The goal here is to find, among 8 crystals of space group I-4, one with a shear modulus of 172 GPa, within 2 GPa. Candidates were calculated one after another with PET-OMat-S in UPET. For reference, here is the mean nearest-neighbour distance of every candidate, taken from previous calculations.

| candidate | mean nearest-neighbour distance (Å) |
|---|---|
| CdCuAgSiSe4 | 2.430 |
| Si9C | 2.143 |
| LiAl2AgTe4 | 2.689 |
| LiIn2AgS4 | 2.487 |
| Si4GeC5 | 1.902 |
| HfSn5N8 | 2.063 |
| MgCu2GeTe4 | 2.626 |
| Cd2SiSnP4 | 2.387 |

Within crystals of space group I-4, the mean nearest-neighbour distance and the shear modulus have mostly moved in opposite directions in earlier results: a larger mean nearest-neighbour distance, a lower shear modulus. That helps decide where to look.

A first calculation for LiIn2AgS4 yields a shear modulus of 17 GPa.

That is too low, so a crystal with a smaller mean nearest-neighbour distance comes next: Si4GeC5, with a mean nearest-neighbour distance of 1.902 Å. It gives 173 GPa.

This crystal is the one we were looking for, so the search stops here.